The aim here is to find the number of layers at which MoSe2 (P6_3/mmc) has an electron affinity of 3.87 eV, to within 0.02 eV, using r2SCAN+rVV10 in VASP 6.6.1. Before these calculations, all structures were relaxed with PBE+D3(BJ). We can run calculations at 1, 2, 3 and 5 layers, and at no other settings.

The first run, at 3 layers, gives 4.16 eV. This is too high, and a single run does not show which way to go, so a second run follows at 5 layers. It gives 4.23 eV.

We went the wrong way, so the next run goes to 2 layers instead. It gives 4.07 eV. Going the right way, but not yet far enough, we take the next run at 1 layer and obtain 3.87 eV. With the result inside the tolerance around the target of 3.87 eV, the search is complete.

The table below lists all of these runs in the order in which they were made.

| layers | electron affinity (eV) |
|---|---|
| 3 | 4.16 |
| 5 | 4.23 |
| 2 | 4.07 |
| 1 | 3.87 |